### Picking one of the crystals that contain rubidium by its minimum direct gap

The search covers 9 crystals that contain rubidium, looking for a minimum direct gap of 4.3 eV within 0.2 eV. I calculated the minimum direct gap for one candidate at a time, with PBE in SIESTA. The mean atomic mass of every candidate was known beforehand. Here it is:

```json
[
  {"candidate": "Rb2Te (antifluorite)", "mean atomic mass (u)": 99.5},
  {"candidate": "Rb5CuSe3 (P-62m)", "mean atomic mass (u)": 80.9},
  {"candidate": "RbCaInP2 (P-4m2)", "mean atomic mass (u)": 60.5},
  {"candidate": "Rb2MoO4 (C2/m)", "mean atomic mass (u)": 47.3},
  {"candidate": "RbLiTa2O6 (R32)", "mean atomic mass (u)": 55.0},
  {"candidate": "RbAlF4 (P4/mbm)", "mean atomic mass (u)": 31.4},
  {"candidate": "Rb2BrCl (P4/mmm)", "mean atomic mass (u)": 71.6},
  {"candidate": "RbKSn2O3 (R-3m)", "mean atomic mass (u)": 58.6},
  {"candidate": "Rb2As3 (Fmmm)", "mean atomic mass (u)": 79.1}
]
```

For crystals that contain rubidium, earlier results suggest a trend: the mean atomic mass and the minimum direct gap tend to move in opposite directions, so those with a higher mean atomic mass mostly have a smaller minimum direct gap. This guides which one to pick. The first candidate is RbKSn2O3, and its minimum direct gap comes out at 1.3 eV. That is too low, so the next candidate should have a lower mean atomic mass: RbAlF4, with a mean atomic mass of 31.4 u. It gives 7.1 eV. From a linear estimate based on the last two results, a mean atomic mass of about 44.5 u is needed. Among the remaining crystals Rb2MoO4, at 47.3 u, is nearest to that. It gives 4.4 eV. This is close enough to the target of 4.3 eV, so the search ends here, after three runs.